It was to be determined which of 12 crystals of three elements has an effective electron mass of 0.67 mₑ within 0.02 mₑ. Candidates were calculated one after the other using FLEUR MaX-R8.1 at the WC level. The geometries used were obtained from a preceding relaxation with PBE. The band gap of each candidate is known from earlier calculations and is listed below.

```
candidate	structure	band gap (eV)
K2NaCl3	I4/mmm	4.8
Al2PN	P-4m2	1.3
KBH4	F-43m	6.1
Sr4Sb2O	I4/mmm	1.0
BaZrO3	I4/mcm	3.1
Al2SbP	R3m	0.3
LuAlO3	R3c	5.0
Zn4CdS5	R3m	1.4
ZrHfO4	P-4m2	4.2
YAlN2	I4_1/amd	1.1
Zn2SeS	P-4m2	1.3
MgZnO2	R-3m	2.3
```

Earlier results for crystals of three elements show that those with a larger band gap mostly have a larger effective electron mass. This is used to guide the choice of candidates.

1. The search was started with K2NaCl3. Its effective electron mass was found to be 0.44 mₑ.
2. Since the last result was too low, a candidate with a larger band gap was taken. For KBH4 (6.1 eV), 0.68 mₑ was obtained.

This crystal is therefore the one that was sought, and the search is ended.